The aim is a Debye temperature of 379 K (within 10 K) among 11 crystals that contain iron. LDA calculations in the unnamed code treat one candidate at a time. Below, the candidates are listed with their known mean atomic mass.

| candidate | structure | mean atomic mass (u) |
|---|---|---|
| FeCo | CsCl type | 57.39 |
| V4FeCuO12 | P-1 | 28.62 |
| MnFe | CsCl type | 55.39 |
| LaFeO3 | cubic perovskite | 48.55 |
| FeRuS4 | P2/m | 47.53 |
| Al3Fe5 | Cmmm | 45.02 |
| ZnFe2Co4Si | P4/mmm | 55.11 |
| ZnFe2Co4Si | P4/nmm | 55.11 |
| Ti4Fe8Sn3C | Pm-3m | 62.90 |
| BaLaFe2O6 | Fm-3m | 48.39 |
| FeNiPt2 | P4/mmm | 126.17 |

Guided by earlier results for crystals that contain iron, in which a higher mean atomic mass mostly accompanies a lower Debye temperature, the search picks candidates accordingly. We begin with FeRuS4, obtaining 652 K. Since the value is too high, FeNiPt2 is tried next, having a higher mean atomic mass of 126.17 u. It yields 373 K. With this, the crystal sought is found after two runs.